Searching crystals that contain indium for a chosen volume per atom

We look for a crystal with a volume per atom of 16.151 Å³ within 0.800 Å³ among 12 crystals that contain indium. Each candidate gets its own PBE calculation in the unnamed code. The candidates and their known mean atomic masses:

```
candidate     structure  mean atomic mass (u)
AlInAs2             R3m                 72.91
AlIn2BN4            I-4                 40.43
V3In3N8             P-6                 43.52
AlGa3In2N6         P3m1                 45.82
InSb        zinc blende                118.29
Al5InP3N3          P31m                 32.06
In2PO5              P-1                 42.58
AlInPt5          P4/mmm                159.60
In6Sb3AsP2         P31m                 99.26
AlGa2In3N6         C2/m                 49.58
AlIn5As6             Cm                 87.55
LiInAg6O4          R-3m                 69.41
```

Among crystals that contain indium, a higher mean atomic mass mostly goes with a larger volume per atom, according to earlier results. This guides our choice of candidates.

First we compute AlInAs2 and find a volume per atom of 26.379 Å³.

The result exceeds the target. Next comes Al5InP3N3, whose mean atomic mass is lower at 32.06 u, and it yields 16.011 Å³.

This meets the target 16.151 Å³, so this crystal is the one we look for. The search ends after two runs.